**Target volume per atom of LaRu4Sb12 (Im-3): scan over strain along [001] under uniaxial stress**

This search looked for the strain along [001] under uniaxial stress at which LaRu4Sb12 (Im-3) had a volume per atom of 23.563 Å³, within 0.010 Å³. All runs used PET-OMAD-S in UPET. Calculations were possible only at -0.75, 0, +0.75 and +1.5 %, so the search was restricted to these settings.

Starting at +0.75 %, the calculation returned 23.467 Å³.

Because stretching a crystal usually gives it more volume, a value that was too low pointed towards +1.5 %. The run at +1.5 % gave 23.558 Å³. That result was close enough to 23.563 Å³, so the search stopped after two runs.